For GeO2 (rutile), the electron affinity should reach 6.425 eV, give or take 0.010 eV. The setting varied is the thickness of a film with (100) faces, and each run uses LDA in VASP. Runs are available only at the following settings: 4.4, 6.6, 8.8 and 11 Å.

Starting at 11 Å, the calculation gives 6.477 eV.

A first run at the edge of the range gave too high a value. There is nothing further out to try, so the search moves inward to 8.8 Å, which yields 6.424 eV.

At 8.8 Å the value is 6.424 eV, which meets the target of 6.425 eV. This took two runs in all.